MoSi2 (I4/mmm): Poisson's ratio controlled by pressure

To locate the pressure that brings the Poisson's ratio of MoSi2 (I4/mmm) to 0.196 (tolerance 0.001), we carried out a series of PET-OMAD-S calculations with UPET. Calculations are available only at the following settings: 0, 5, 10 and 15 GPa.

The first run, at 0 GPa, gives 0.187. The first run used the extreme setting and returned a value that was too low. This left settings on a single side of it, of which 5 GPa was tried next. The result was 0.196. This agrees with the target of 0.196 within the tolerance, and the search ends after two runs.